We look among 11 crystals that contain magnesium for one with an elastic constant C13 of 88 GPa, within 3 GPa. The elastic constant C13 is calculated for one candidate at a time, with PBEsol in VASP 6.6.1.

Earlier calculations provide the following values of formation energy.

```
candidate           formation energy (eV/atom)
MgS3 (P-42_1m)                           -0.51
Mg5HgO6 (P4/mmm)                         -2.28
Mg2ZnCdO4 (P4/mmm)                       -1.92
Mg6WSO12 (R-3)                           -2.37
CaMg2SbN (P4/mmm)                        -0.84
LaMg2Te3F (P-6m2)                        -1.66
MgPb2S3 (P-3m1)                          -0.81
Mg3As2 (P-3m1)                           -0.61
Mg2HgTe2S (P3m1)                         -0.68
Mg2Pt3O8 (R-3m)                          -1.29
MgHg2S3 (P3m1)                           -0.58
```

Among crystals that contain magnesium, those with a higher formation energy mostly have a lower elastic constant C13, according to earlier results. The search uses this trend.

1. For Mg6WSO12, the first candidate, the elastic constant C13 is 104 GPa.
2. This is too high, so a crystal with a higher formation energy is next: Mg5HgO6, with -2.28 eV/atom. It gives 94 GPa.
3. Since the value is too high, we try Mg2ZnCdO4. Its formation energy of -1.92 eV/atom is higher. The result is 114 GPa.
4. The result for Mg2ZnCdO4 moved away from the target, against the rule of thumb. So formation energy is not all that counts. The search goes on. Since the value is too high, we try Mg2Pt3O8. Its formation energy of -1.29 eV/atom is higher. The result is 86 GPa.

This crystal is the one sought, and the search stops.